Calculations in VASP 6.6.1 with PBE are used here. They should find the biaxial strain in the (111) plane at which NaBr (rock salt) reaches a maximum zone-centre phonon frequency without LO shift of 130.53 cm⁻¹, within 0.60 cm⁻¹. We may pick from -1.5, -0.75, 0, +0.75 and +1.5 %. No other setting can be run.

At 0 %, the first run gives 125.77 cm⁻¹.

Below target. To learn which way to move, a second run is made at -1.5 %. It gives 134.78 cm⁻¹.

The linear estimate from the last two runs is -0.79 %. Nearest to that is -0.75 %, which gives 130.37 cm⁻¹.

At -0.75 %, the result of 130.37 cm⁻¹ meets the target. In total, three runs were made.